Here we go through 13 crystals of space group P4/mmm, calculating the maximum zone-centre phonon frequency without LO shift of one at a time with AM05 in VASP, until one reaches 909.5 cm⁻¹ within 30.0 cm⁻¹.

We already know the mean atomic mass of all candidates. It is listed here.

| candidate | mean atomic mass (u) |
|---|---|
| Ca2TiSnO6 | 34.27 |
| SrMgO2 | 35.98 |
| GaH2F | 22.68 |
| SrMgS2 | 44.01 |
| In2Ir | 140.62 |
| Ge2TeSe | 87.96 |
| SrMgTe2 | 91.78 |
| Sr2TiPbO6 | 52.63 |
| HfTa | 179.72 |
| AlCu2W | 84.48 |
| Mg2ZrTiO6 | 28.37 |
| MgIn | 69.56 |
| NbAlCu2 | 61.75 |

Among crystals of space group P4/mmm, a higher mean atomic mass has in earlier results mostly gone with a lower maximum zone-centre phonon frequency without LO shift, and we use this to pick the next candidate.

First we calculate HfTa and obtain 99.3 cm⁻¹.

This is too low, so we go to a crystal with a lower mean atomic mass: SrMgTe2, whose mean atomic mass is 91.78 u. It gives 164.2 cm⁻¹.

We need a higher value, so we choose GaH2F with its lower mean atomic mass of 22.68 u. It gives 1714.0 cm⁻¹.

A straight line through the last two results puts the target at a mean atomic mass of about 58.55 u. Of the crystals left, NbAlCu2 comes nearest, at 61.75 u, and gives 298.4 cm⁻¹.

From the last two results, a linear estimate suggests a mean atomic mass of about 44.88 u. We take SrMgS2, the nearest remaining crystal at 44.01 u, and get 300.3 cm⁻¹.

That falls short. A crystal with a lower mean atomic mass is next, namely Mg2ZrTiO6 at 28.37 u, giving 891.2 cm⁻¹.

That meets the target: Mg2ZrTiO6, with 891.2 cm⁻¹, found after six runs.